## Tuning the band gap of ZrPtGe (half-Heusler) through the biaxial strain in the (001) plane

In this example we search for a value of the biaxial strain in the (001) plane. At that value, the band gap of ZrPtGe (half-Heusler) should be 1.122 eV, give or take 0.008 eV. We use LDA (VWN) in FLEUR MaX-R8.1 for every run. The crystal structures were relaxed before these calculations. This was done with another method, r2SCAN. Only the following settings can be chosen for a run: -4.5, -3, -1.5 and 0 %.

Let us start with 0 %. The result is 1.216 eV. The first run sat at one end of the range of settings, and its result came out too high. That leaves settings on one side only. The next run, at −3 %, gives 1.118 eV. This result is within the tolerance. No more runs are needed. For a finer answer, interpolate between the runs. This gives about −2.88 % for exactly 1.122 eV.